Matching a wanted Debye temperature within crystals that contain aluminium

Which of these 9 crystals that contain aluminium has a Debye temperature of 511.03 K, within 10.00 K? We calculate the Debye temperature one candidate at a time with PET-OMat-S in UPET 0.3.1.

The table below collects the volume per atom of each candidate, taken from earlier calculations.

| candidate | structure | volume per atom (Å³) |
|---|---|---|
| AlGaBAs3 | P3m1 | 20.388 |
| Al8Fe4Co3Ni | Pm-3m | 11.687 |
| Al2MoO6 | P-31m | 9.547 |
| Al4In2As3P3 | Cm | 23.909 |
| TiAlWMo | P4mm | 15.894 |
| TaCrAlC | P6_3mc | 13.037 |
| AlAgTe2 | I-42d | 31.466 |
| TiTaAl2 | Pmmm | 16.482 |
| Al3GaSb2As2 | Amm2 | 26.793 |

Among crystals that contain aluminium, a larger volume per atom has mostly gone with a lower Debye temperature in earlier results, so that is our guide here.

1. The first candidate is Al4In2As3P3, and it gives 358.04 K.
2. To bring the value up to the target, we chose a crystal with a smaller volume per atom, namely TiTaAl2 at 16.482 Å³. The result is 388.51 K.
3. Too low. Going to a smaller volume per atom, we tried TaCrAlC (13.037 Å³) and got 492.11 K.
4. A straight line through the last two results puts the target at a volume per atom of about 12.408 Å³. Of the candidates left, Al8Fe4Co3Ni comes closest, with 11.687 Å³, and it gives 635.90 K.

Here is where things stand: no remaining candidate has a volume per atom between 11.687 Å³ and 13.037 Å³, which is the window the results and the search rule point to. The nearest value we found was 492.11 K, for TaCrAlC. That closes the search.